### Among crystals that contain zinc, a crystal with the wanted mean nearest-neighbour distance

We are looking among 9 crystals that contain zinc for one with a mean nearest-neighbour distance of 2.51 Å, to within 0.03 Å. Each candidate is calculated separately with PBEsol in VASP 6.6.1. The candidates and their known mean atomic mass are listed in the table below.

| candidate | structure | mean atomic mass (u) |
|---|---|---|
| ZnGeSn2O6 | R3 | 47.1 |
| ZnCd2Te3 | Imm2 | 112.2 |
| ZnAl2GeO6 | I4/m | 28.8 |
| Zn4Cu2AuPt | Pmmm | 97.6 |
| Zn6Te5S | P31m | 88.5 |
| Ca3ZnO4 | Pm-3m | 31.2 |
| ZnSiO3 | Cm | 28.3 |
| La2Zn6Sn3 | P-62m | 93.3 |
| ZnNiW6 | Pm-3 | 153.4 |

Earlier results for crystals that contain zinc show that those with a higher mean atomic mass mostly have a larger mean nearest-neighbour distance. We use this to guide the choice among the candidates.

For ZnCd2Te3, the first candidate, the mean nearest-neighbour distance is 2.69 Å.

To bring the value down we choose a lower mean atomic mass: Zn6Te5S has 88.5 u and gives 2.50 Å.

This is close enough to the target of 2.51 Å, and the search ends with this crystal after two runs.